Which of 14 crystals of space group Pmm2 comes to a formation energy of −0.4053 eV/atom, within 0.1000 eV/atom, is found by calculating the candidates one after another with PBE in VASP 6.6.1. The starting point is the mean nearest-neighbour distance of each candidate, which earlier calculations have already supplied:

| candidate | mean nearest-neighbour distance (Å) |
|---|---|
| LuHfNbAl | 3.0024 |
| GaIn3Sb3As | 2.7537 |
| Al4Sb3P | 2.5486 |
| Mg3Cd3Cu2O8 | 2.0893 |
| TiCu2W | 2.6679 |
| Ga4Sb3P | 2.5444 |
| RbLiTa2O6 | 2.0320 |
| B4SbAs2P | 2.0458 |
| ZnCd3Se2S2 | 2.5117 |
| Co2PtRuSi8 | 2.3435 |
| In4Sb3P | 2.7336 |
| Ag2AuIr | 2.8139 |
| FeCo3Pt3Mo | 2.6089 |
| ZrHf2SnO8 | 2.0592 |

Previous results for crystals of space group Pmm2 point to a pattern. Those with a larger mean nearest-neighbour distance tend to have a higher formation energy, and this pattern steers the search.

We start with Mg3Cd3Cu2O8. Its formation energy is −1.4545 eV/atom.

The last result lies below the target, which calls for a larger mean nearest-neighbour distance. The candidate Co2PtRuSi8, at 2.3435 Å, yields −0.4130 eV/atom.

The value now falls within the accepted range around the target, so this is the crystal the search was after.